At what strain along [100] under uniaxial stress does the minimum direct gap of CaHfAl2O6 (Imm2) come to 4.006 eV, within 0.010 eV? Calculations with PBEsol in GPAW with local orbitals answer this. The runs are restricted to -1.2, 0, +1.2 and +2.4 %.

A first calculation at 0 % yields 4.076 eV. The value is too high, and one run does not show which way to go, so +1.2 % is tried next: 4.028 eV. Continuing in the same direction to +2.4 % gives 3.979 eV. Between the neighbouring settings +1.2 % and +2.4 %, the result passes 4.006 eV, but neither setting comes within the tolerance. +1.2 % comes closest, with 4.028 eV. A linear estimate puts the target at about +1.7 %.